The density of states near the Fermi level of crystals of space group P4/nmm and the search for a target value

Among 9 crystals of space group P4/nmm, the aim was to find one with a density of states near the Fermi level of 0.25 states/eV per atom, within 0.02 states/eV per atom. Each candidate was calculated separately with PBE+D3(BJ) in GPAW. The table below lists the mean nearest-neighbour distance of each candidate, taken from earlier calculations.

| candidate | mean nearest-neighbour distance (Å) |
|---|---|
| SiSnTe | 2.88 |
| PbSO | 2.51 |
| HfSiTe | 2.75 |
| GaAuSe2 | 2.65 |
| Fe2TeSe | 2.44 |
| Sb2Se | 2.93 |
| InSb | 3.01 |
| Ta2Se | 2.71 |
| FeTe | 2.56 |

Earlier results for crystals of space group P4/nmm showed that those with a larger mean nearest-neighbour distance mostly had a lower density of states near the Fermi level, and this was used to guide the choice of candidates.

The search began with PbSO. Its density of states near the Fermi level came out as 0.72 states/eV per atom. Because the result was too high, the search turned to a larger mean nearest-neighbour distance. Sb2Se, with a mean nearest-neighbour distance of 2.93 Å, gave 0.44 states/eV per atom. The value was too high. The next candidate therefore had a larger mean nearest-neighbour distance: InSb, with 3.01 Å, which gave 0.26 states/eV per atom. This matched the target of 0.25 states/eV per atom, and the search was stopped.